Let us find the strain along [100] under uniaxial stress at which Si2GeO6 (C222) reaches a transverse strain of -0.20 %, to within 0.03 %. We try settings one at a time, calculating each with the unnamed code at the PBEsol level. The available settings are limited to -1, -0.5, +0.5 and +1 %.

We start at -1 %. The result is 0.35 %. The current value is too high, and a crystal that is stretched in one direction usually shrinks across it. Both together point to -0.5 % as the next setting. Running it gives 0.18 %. A linear estimate from the last two runs puts the target at roughly +0.62 %. The nearest setting we can use is +0.5 %, which gives -0.18 %. That is within the tolerance of the target, so no further runs are needed.